The mean nearest-neighbour distance of Li3As (P6_3/mmc) was calculated with UPET at the PET-OMat-S level for several values of the strain along [0001] under uniaxial stress, until a value of 2.560 Å was reached within 0.001 Å. Only the settings 0, +1, +2 and +3 % could be sampled in the calculations.

The first calculation, performed at 0 %, yielded 2.549 Å.

The value obtained so far was too low. Since stretching a crystal usually moves its atoms apart, the search moved to +1 %, which gave 2.560 Å. The deviation from the target of 2.560 Å is smaller than the tolerance, and the search was stopped at this point.